# Strain along [0001] under uniaxial stress required for a target volume per atom of CdZnS2 (P3m1)

Calculations with PBEsol in VASP 6.6.1 determine the strain along [0001] under uniaxial stress at which the volume per atom of CdZnS2 (P3m1) comes to 21.742 Å³, within 0.010 Å³. The accessible settings are limited to -3.6, -2.4, -1.2 and 0 %.

First run: 0 %, with 21.926 Å³. The current value is too high. It is known that stretching a crystal usually gives it more volume, so the search moves to -2.4 % and obtains 21.736 Å³. The target 21.742 Å³ is met within the tolerance, which ends the search after two runs.